Identification of a crystal of prescribed volume per atom among crystals of four elements

Among 12 crystals of four elements, a crystal with a volume per atom of 29.4 Å³ (tolerance 0.7 Å³) is sought. Candidates are calculated one after the other with PET-MAD-S 1.6+D3(BJ) using UPET. Each candidate is listed with its mean atomic mass, which is known beforehand.

```
candidate,structure,mean atomic mass (u)
AlGa3In4N8,Pm,50.5
ZrHf2TiO8,C222,52.0
Ge2Sn2Se7S,Cm,80.6
Sc2AlIn3N6,Cm,45.4
ScAlGaN3,Imm2,30.6
KV2HO6,R3,23.8
Al7InAs2P6,C2,40.0
AlIn2As2P,Cm,72.9
HfZnCu2S4,I-42m,62.4
GaIn7TeSe7,P3m1,97.1
WMoSeS3,Pm,75.8
Bi4Se3SI4,Pm,134.4
```

The choice is guided by earlier results for crystals of four elements, in which the volume per atom is mostly larger where the mean atomic mass is higher. The search is begun with Al7InAs2P6, for which 21.4 Å³ is obtained. The value falls short of the target. Next, WMoSeS3 is chosen for its higher mean atomic mass (75.8 u), and 18.5 Å³ is obtained. For WMoSeS3, the rule of thumb fails, as the result departs from the target. Other factors besides the mean atomic mass must play a part, and the search proceeds. As the value lies below the target, Bi4Se3SI4 is selected, having a higher mean atomic mass of 134.4 u. It gives 32.6 Å³. Too high a value calls for a lower mean atomic mass, and GaIn7TeSe7, with 97.1 u, is calculated next, yielding 29.3 Å³. The search is ended here, since this crystal is the one sought. It was found after four runs.